# Searching crystals that contain iodine for a chosen effective hole mass

The search ran over 10 crystals that contain iodine, looking for an effective hole mass of 0.956 mₑ within 0.020 mₑ. Candidates were calculated one after another with LDA in GPAW. The geometries came from an earlier relaxation with PBE+D3(BJ).

Here is the band gap for each candidate, as known from earlier calculations.

<table>
<tr><th>candidate</th><th>structure</th><th>band gap (eV)</th></tr>
<tr><td>ZrTiI8</td><td>C2</td><td>0.96</td></tr>
<tr><td>BiIO</td><td>P4/nmm</td><td>1.40</td></tr>
<tr><td>MgZnI4</td><td>P2/m</td><td>1.82</td></tr>
<tr><td>SnPb3I8</td><td>P2/m</td><td>1.84</td></tr>
<tr><td>BiSbI6</td><td>P312</td><td>1.76</td></tr>
<tr><td>Zn2PI</td><td>R3m</td><td>0.67</td></tr>
<tr><td>LuNbP2I2</td><td>Pm</td><td>0.98</td></tr>
<tr><td>ZnPb2I6</td><td>P3m1</td><td>1.27</td></tr>
<tr><td>Ag4I3Cl</td><td>P3m1</td><td>0.85</td></tr>
<tr><td>AsSI</td><td>Pnma</td><td>1.15</td></tr>
</table>

Earlier work on crystals that contain iodine had shown that a larger band gap mostly meant a larger effective hole mass, so we chose accordingly.

The first candidate was Zn2PI, and its effective hole mass came out as 0.208 mₑ. It was too low, so we went for a crystal with a larger band gap. That was SnPb3I8, at 1.84 eV, and it came out at 0.967 mₑ. This was the crystal we wanted, so we stopped there.